For GaBN2 (P-62m), the pressure that gives a lattice parameter a of 4.9450 Å, within 0.0005 Å, is sought with rev-vdW-DF2 calculations in VASP 6.6.1. Available settings for runs: 0, 0.5, 1 and 2 GPa, and none in between.

Run one: 0 GPa, with 4.9474 Å. Because pressure usually shortens the lattice parameters, a value that is too high points to 1 GPa. That setting gives 4.9421 Å. The last two runs, joined by a straight line, point to about 0.45 GPa. 0.5 GPa is the closest available and gives 4.9447 Å. That is close enough to 4.9450 Å, within tolerance, so no further run is made.

Table of runs, in order of execution:

| pressure (GPa) | a (Å) |
|---|---|
| 0 | 4.9474 |
| 1 | 4.9421 |
| 0.5 | 4.9447 |